Crystals of four elements: selection of a crystal with a given band gap

Among 14 crystals of four elements, a crystal with a band gap of 1.04 eV ± 0.08 eV is sought. Candidates are calculated one after another using VASP 6.6.1 at the PBEsol level.

The table below lists the mean nearest-neighbour distance of the candidates, as determined in earlier calculations.

```
candidate	structure	mean nearest-neighbour distance (Å)
Mn2AgPdAs2	P-4m2	2.56
Hf2TiVO8	Pmm2	1.96
Sr2HfTiO6	P4/mbm	2.11
MgBe3Ge4P8	C2	2.22
CsP2H5O8	P-1	1.33
Sr2NbGaN4	P4mm	2.08
Mg2GeS2O2	Cm	2.01
NiAgPdSn	P4/nmm	2.67
Ti2GeSnO8	Pmmm	1.95
NaLi2Rh3O6	C2/m	2.08
Ca3Sc2HfO9	P-3m1	2.14
Ta3AlCo6Ir2	Cm	2.41
Al3In2As4P	Imm2	2.48
ScVMnCo	P4mm	2.50
```

Among crystals of four elements, a larger mean nearest-neighbour distance has mostly been found together with a smaller band gap in earlier results, and the search is guided accordingly.

A first calculation for Ti2GeSnO8 gave a band gap of 1.34 eV. To bring the value down, the search moved to a larger mean nearest-neighbour distance: Mg2GeS2O2, with 2.01 Å, gave 1.04 eV. The target of 1.04 eV is thereby met within the tolerance, and this crystal is identified as the one sought.